### Search over pressure for a target maximum zone-centre phonon frequency without LO shift of PbSb2O6 (P-31m)

The pressure giving a maximum zone-centre phonon frequency without LO shift of 657.15 cm⁻¹ ± 2.00 cm⁻¹ for PbSb2O6 (P-31m) is sought. Runs are made with PBEsol in VASP. No settings other than 0, 3, 6 and 12 GPa can be run.

The search begins at 0 GPa, which gives 640.16 cm⁻¹.

6 GPa was chosen next, because the first run, made at one end of the range, had given a value that was too low and left settings on only one side. It gave 664.20 cm⁻¹.

A straight line through the last two runs reaches the target at about 4.2 GPa. The nearest available setting, 3 GPa, gives 652.76 cm⁻¹.

Neither 3 GPa nor 6 GPa gives a result within the tolerance, although the target of 657.15 cm⁻¹ lies between their results and no setting exists between the two. Closest result: 652.76 cm⁻¹, for 3 GPa. The target would be reached at about 4.2 GPa on a straight line between the two results.